Finding the pressure that gives Ba2ZrTiO6 (P4/mmm) a chosen volume per atom

At which pressure does the volume per atom of Ba2ZrTiO6 (P4/mmm) come to 12.96 Å³, within 0.05 Å³? Calculations with rigid-ion Morse in LAMMPS 22 Jul 2025 answer this. Runs are available only at the following settings: 0, 4, 8, 12 and 16 GPa.

The search starts at 4 GPa, which gives 13.46 Å³.

Going to 12 GPa is the natural next step, because the value is too high and pressure lowers the volume per atom. The run at 12 GPa gives 12.96 Å³.

This result is close enough to the target of 12.96 Å³, and the search stops after two runs.